Finding the share of Pd replaced by Au at which Cu2AgPd3Sn2 (Pm) reaches a set lattice parameter b

Target for Cu2AgPd3Sn2 (Pm): a lattice parameter b of 4.50 Å, within 0.01 Å. I vary the share of Pd replaced by Au and calculate each setting with WC in SIESTA. Runs are possible at 0, 33.3, 66.7 and 100 % only, so I have to work with those points.

At 66.7 % the first run gives 4.54 Å. That is too high, and one run does not tell me which way to move, so I try 0 % next. It gives 4.50 Å. That is within the tolerance, so I stop here after two runs.